Using PBE in FLEUR MaX-R8.1, runs on InAg (WC type) are made at several values of strain along [11-20] under uniaxial stress until the Fermi velocity comes to 11.033 ×10⁵ m/s, within 0.010 ×10⁵ m/s. No settings other than 0, +0.75, +1.5 and +2.25 % could be computed in this series.

A first calculation was made at 0 %. It gave 11.069 ×10⁵ m/s. Because the first run was made at the extreme setting and its result was too high, the search can proceed in one direction only. The run at +0.75 % followed and gave 11.012 ×10⁵ m/s. The target of 11.033 ×10⁵ m/s is bracketed by the results for 0 % and +0.75 %, which are neighbours among the available settings. Both miss the tolerance, so no setting is accepted. The result for +0.75 % is the closest, at 11.012 ×10⁵ m/s. By linear interpolation the target would be reached at about +0.47 %.